The band gap of crystals of space group P31m and the search for a target value

Which of 13 crystals of space group P31m has a band gap of 4.4 eV, within 0.1 eV? To answer this, candidates are calculated one after another with r2SCAN in VASP. All structures used here had first been relaxed with PBEsol.

The candidates and their known mean atomic masses are listed in the table.

```
candidate	mean atomic mass (u)
Hf3W2MoC3N3	90
Al5GaAs6	55
YSc3Ga3In2N9	44
AlGa2In3Sb3As3	92
Pb3SeS2	127
Al5GaP6	33
Ga2InCu3Se3S3	65
Cd3SeS2	80
Al5GaN6	24
Mg3Hg3SeS5	76
GaIn2Cu3Se3S3	69
Al5GaSb6	78
TaNbCN	75
```

The next candidate was chosen using a trend from earlier results for crystals of space group P31m: a higher mean atomic mass mostly goes with a smaller band gap.

Starting with Mg3Hg3SeS5, the calculated band gap is 1.1 eV.

This is too low, so a crystal with a lower mean atomic mass is next: Al5GaN6, whose mean atomic mass is 24 u. It gives 4.4 eV.

This crystal meets the target within the tolerance, which ended the search after two runs.